Among 14 point defects in crystals that contain selenium, one is sought whose change in volume per atom equals -1.816 % to within 0.200 %. Calculations with PBEsol+D3 in SIESTA 5.4.2 are made for a single candidate at a time. Earlier calculations give the following values of distance to the site's neighbours for the candidates.

| candidate | crystal structure | defect | mean distance to neighbours (Å) |
|---|---|---|---|
| Mg3Se2S | P-3m1 | 16.7% Al | 2.676 |
| Hg8Se3S5 | P3m1 | 20% As | 2.550 |
| Bi2Te2Se | P2/m | 12.5% I | 3.306 |
| MgCdSe2 | P6_3mc | 6.25% Br | 2.804 |
| Zn2Hg2SeS3 | P3m1 | Sb-doped, cell of 32 atoms | 2.562 |
| MgCdSeS | R3m | 14.3% Br | 2.781 |
| Cu3PSe4 | Pmn2_1 | 16.7% Hg | 2.658 |
| Zn3Cd5Se4S4 | Cm | 20% Ga | 2.395 |
| SnSeS | P6_3mc | 25% Sb, +1.6% biaxial strain in the (0001) plane | 2.906 |
| Cd2TeSe | R3m | Zn-doped, cell of 28 atoms | 2.571 |
| ZnCd3Se2S2 | R3m | 25% Cl | 2.739 |
| Bi2SeO2 | I4/mmm | 10% Ga | 1.929 |
| ZnHgSe2 | R3m | 14.3% Ga, −1% biaxial strain in the (0001) plane | 2.442 |
| GaIn3Se2S2 | Pm | 25% Br | 2.851 |

Among point defects in crystals that contain selenium, a larger distance to the site's neighbours has mostly gone with a larger change in volume per atom in earlier results. This trend is used to choose which candidate to try. A first calculation, for GaIn3Se2S2 with 25% Br, returns 0.559 %. The result lies above the target. The next choice, ZnHgSe2 with 14.3% Ga, has a smaller distance to the site's neighbours of 2.442 Å and gives -0.417 %. Since the result is above the target, Zn3Cd5Se4S4 with 20% Ga is chosen next for its smaller distance to the site's neighbours of 2.395 Å. Its result is -1.690 %. This crystal is therefore the one being looked for.